Finding a match for a specified formation energy among crystals of four elements

The goal was to identify which of 13 crystals of four elements has a formation energy of −2.527 eV/atom to within 0.100 eV/atom. For this purpose, the formation energy was calculated with MACE-MPA-0+D3(BJ) in MACE 0.3.16, one candidate after another.

As a guide to the search, the table below lists the mean atomic mass of each candidate, which is already known.

```
candidate,structure,mean atomic mass (u)
NbSi2BiO8,I-4m2,41
BaTiAl2O6,P4/mmm,34
Bi4TeSe2S3,P2/m,122
Li4GaIn3Se8,R3m,67
MgZrTiO5,Amm2,30
ZnCdPbO4,Pmma,64
Sr2CuBrO2,R-3m,58
BaSr2Sn3O9,P4/mmm,54
GaInCu2O4,P2/m,47
AlGa3In2As6,Cm,76
WMoSe2S2,Cm,84
Al3GaSbAs3,R3m,62
Zn2Be3Cd2Te7,R3m,91
```

The choice of candidates was guided by earlier results for crystals of four elements, in which a higher mean atomic mass mostly goes together with a higher formation energy.

The first candidate, ZnCdPbO4, gives a formation energy of −1.282 eV/atom.

This is above the target, so we turned to a crystal with a lower mean atomic mass, namely MgZrTiO5 (30 u), which gives −3.251 eV/atom.

Going by a linear estimate through the last two results, the target lies at a mean atomic mass near 43 u. Among the remaining crystals, NbSi2BiO8 is closest with 41 u, and it gives −2.494 eV/atom.

This crystal is therefore the one sought, and the search ended after three runs.